This search goes through 11 crystals that contain gallium to find one with a minimum direct gap of 0.506 eV within 0.100 eV. The calculations use RPBE in GPAW, one crystal at a time. Structural relaxation had been done separately, with PBEsol, prior to the calculations reported here.

The following table lists the candidates together with their known mean atomic mass.

\begin{tabular}{lrr}
\hline
candidate & structure & mean atomic mass (u) \\
\hline
GaCuSeS & Cc & 61 \\
AlGaO3 & C2/m & 29 \\
Al2GaInSb4 & Cm & 91 \\
GaAs & zinc blende & 72 \\
Sr2GaSbO6 & Fm-3m & 46 \\
GaInO3 & P6\_3/mmc & 47 \\
HfGa4O8 & C2/m & 45 \\
AlGa5In2P8 & P3m1 & 53 \\
GaIn3P4 & P-43m & 67 \\
AlGa2InO6 & R3 & 38 \\
AlGa3O6 & Cm & 33 \\
\hline
\end{tabular}

For crystals that contain gallium, previous results indicate that the minimum direct gap is mostly smaller where the mean atomic mass is higher. This trend is used to choose candidates. Starting with AlGa5In2P8, we obtain a minimum direct gap of 0.879 eV. Since the value is too high, the next candidate is GaCuSeS, with a higher mean atomic mass of 61 u. Its result is 0.649 eV. A straight line through the last two results places the target at a mean atomic mass of about 66 u. The closest remaining candidate is GaIn3P4 (67 u), which gives 0.995 eV. The step to GaIn3P4 increased the distance to the target. Clearly the mean atomic mass does not account for everything, so we continue. To bring the value down, we go to a higher mean atomic mass. The candidate GaAs, at 72 u, gives 0.653 eV. This is too high, so a crystal with a higher mean atomic mass is next: Al2GaInSb4, whose mean atomic mass is 91 u. It gives 0.569 eV. The search is complete after five runs, with this crystal as the result.